**Crystals of space group Fmm2 screened for a target volume per atom**

The goal is a volume per atom of 18.6 Å³, within 0.7 Å³, and the candidates are 10 crystals of space group Fmm2. Calculations with LDA in CP2K are done for one candidate at a time. The following table gives the mean atomic mass of every candidate. These values are known beforehand.

| candidate | mean atomic mass (u) |
|---|---|
| Ga2Tl2Te3Se | 126.2 |
| In4Te2SeS | 103.2 |
| Zn8SeS7 | 51.7 |
| Si3SnO8 | 27.6 |
| AlB2As3 | 45.6 |
| AlB2P3 | 23.6 |
| B8AsN7 | 16.2 |
| AlB2N3 | 15.1 |
| Na4Mg2SeS3 | 31.6 |
| AlB2Sb3 | 69.0 |

The selection is guided by a trend seen in earlier results for crystals of space group Fmm2: a higher mean atomic mass mostly comes with a larger volume per atom.

We start with In4Te2SeS, which gives 27.7 Å³. Since the value is too high, the next choice is Zn8SeS7, with a lower mean atomic mass of 51.7 u. The result is 18.0 Å³. This is the crystal the search was looking for.